We want a density of 5.987 g/cm³ for CdFe2O4 (I4_1/amd), within 0.008 g/cm³. The setting to change is the biaxial strain in the (001) plane. All runs are PBEsol calculations in VASP 6.6.1. Only a fixed set of settings can be used. These are -2, -1, 0, +1 and +2 %.

The first setting is 0 %. It gives 5.902 g/cm³. So far the result is too low. Because stretching a crystal usually lowers its density, the next setting is -1 %. It gives 5.941 g/cm³.

The linear estimate from the last two runs is about -2.2 %. The closest setting we can use is -2 %. There the result is 5.984 g/cm³. That is within the tolerance, so the search stops here.

The next table gives every run from this text, from first to last.

| strain (%) | density (g/cm³) |
|---|---|
| 0 | 5.902 |
| -1 | 5.941 |
| -2 | 5.984 |